Selecting from point defects in crystals that contain tin a crystal of given change in volume per atom

Which of 14 point defects in crystals that contain tin attains a change in volume per atom of -2.129 %, within a tolerance of 0.300 %? Candidates are calculated in turn, at the GFN1-xTB level in tblite. The distance to the site's neighbours of every candidate is already known from previous calculations. The values are as follows.

| candidate | crystal structure | defect | mean distance to neighbours (Å) |
|---|---|---|---|
| SiGe4Sn | P2_1 | Bi-doped, cell of 36 atoms | 2.73 |
| Si5Sn | Fmm2 | Ge-doped, cell of 36 atoms | 2.50 |
| SiGe2Sn | Pm | C-doped, cell of 24 atoms | 2.15 |
| Ge5Sn3 | P3m1 | 16.7% In | 2.68 |
| Ge11Sn5 | P3m1 | 20% Bi | 3.02 |
| Ge3Sn | Pmn2_1 | 16.7% B | 2.18 |
| Si2Ge2Sn | R3m | 25% Ga | 2.55 |
| SiGeSn | P3m1 | Sb-doped, cell of 24 atoms | 2.62 |
| Si5Ge4Sn3 | P3m1 | 16.7% Ga | 2.56 |
| Si2Ge3Sn | Cm | B-doped, cell of 36 atoms | 2.23 |
| Si3Ge6Sn | R3m | Bi-doped, cell of 30 atoms | 2.72 |
| Si5SnC6 | P3m1 | P-doped, cell of 48 atoms | 2.23 |
| Si3Ge3Sn4 | Imm2 | 25% Al | 2.53 |
| Si3Ge2Sn | P3m1 | 16.7% Pb | 2.68 |

The choice is guided by earlier results for point defects in crystals that contain tin, in which the change in volume per atom is mostly larger where the distance to the site's neighbours is larger.

For Si3Ge2Sn with 16.7% Pb, the first crystal calculated, the change in volume per atom is 0.663 %. To lower the result, a candidate with a smaller distance to the site's neighbours is needed, and Ge-doped Si5Sn (2.50 Å) is calculated next, giving 0.235 %. Being too high, the result points towards a smaller distance to the site's neighbours. The choice falls on B-doped Si2Ge3Sn (2.23 Å), which gives -2.313 %. The target of -2.129 % is matched to within the tolerance, and the search among the crystals stops here.